We want to find the strain along [111] under uniaxial stress at which the volume per atom of BaZrO3 (cubic perovskite) reaches 15.01 Å³, within 0.02 Å³. We answer this with calculations using PET-MAD-S 1.6 in UPET. Only the following settings are possible for the runs: -2.4, -1.2, 0, +1.2 and +2.4 %.

The first result, at 0 %, is 14.84 Å³. The result was too low, so the setting had to change. From physics, stretching a crystal usually gives it more volume. This points to +2.4 %, which gave 15.01 Å³. The run at +2.4 % gives 15.01 Å³. This meets the target of 15.01 Å³. It took two runs in total.